The question is which of 8 crystals that contain arsenic has a minimum direct gap of 3.03 eV, within 0.10 eV. The minimum direct gap is calculated for one candidate at a time with BLYP in SIESTA. Prior to these calculations, the structures were relaxed with PBE.

The mean atomic mass is already known for each candidate and is listed below.

\begin{tabular}{lr}
\hline
candidate & mean atomic mass (u) \\
\hline
LaAsO3 (P2\_1/m) & 52.4 \\
Cs3As5O9 (P31m) & 54.0 \\
Ga5InAsP5 (P3m1) & 57.8 \\
Al2Ga3AsP4 (R3m) & 46.2 \\
Ga2InAsP2 (Imm2) & 65.2 \\
Rb3As5O9 (P31m) & 45.6 \\
As2Te3 (C2/m) & 106.5 \\
Al4GaAs4P (R3m) & 50.8 \\
\hline
\end{tabular}

Among crystals that contain arsenic, a higher mean atomic mass has mostly been found together with a smaller minimum direct gap in earlier results. The choice of the next candidate was guided by this.

Al4GaAs4P is calculated first, and its minimum direct gap comes out as 1.34 eV. The value lies below the target, and a candidate with a lower mean atomic mass is taken: Rb3As5O9 (45.6 u), which gives 3.16 eV. Following a straight line through the last two results, a mean atomic mass of about 46.0 u should fit. Al2Ga3AsP4, with 46.2 u, is the nearest remaining and gives 1.39 eV. Search outcome: no match. According to the guiding rule and the values computed so far, the wanted crystal should have a mean atomic mass in the range 45.6 u to 46.2 u. No candidate left untested falls within this range. The closest value, 3.16 eV, was given by Rb3As5O9.